To find the shear strain between [1-100] and [0001] at which the mean nearest-neighbour distance of Ti6Si2B (P-62m) comes to 2.5034 Å (within 0.0020 Å), I did a series of PBE calculations with VASP 6.6.1. Runs are possible at 0, +1.5, +3 and +4.5 % and at no setting in between.

First I tried +3 % and got 2.4814 Å. Too low, but with only one run I couldn't tell which way to move. A second run at 0 % gave 2.5028 Å. Since that falls inside the tolerance, no further runs were needed. In total it took two runs.